My target is a density of 5.78 g/cm³ for LaHO2 (P2_1/m), with a tolerance of 0.01 g/cm³. I vary the biaxial strain in the (001) plane and calculate each setting with PBEsol in VASP 6.6.1. I can only run calculations at the following settings: -4.5, -3, -1.5 and 0 %.

My first calculation was at 0 %. The result is 5.48 g/cm³.

The value so far was too low. Since stretching a crystal usually lowers its density, I moved to -1.5 %, on the side this points to, and obtained 5.57 g/cm³.

Drawing a straight line through the last two results, I estimate the target at roughly -5.0 %. I ran the closest available setting, -4.5 %, and got 5.78 g/cm³.

This meets the target within the tolerance, so I concluded the search after three runs.

The table below lists all the runs I have described so far, in the order I made them.

\begin{tabular}{lr}
\hline
strain (\%) & density (g/cm³) \\
\hline
0 & 5.48 \\
-1.5 & 5.57 \\
-4.5 & 5.78 \\
\hline
\end{tabular}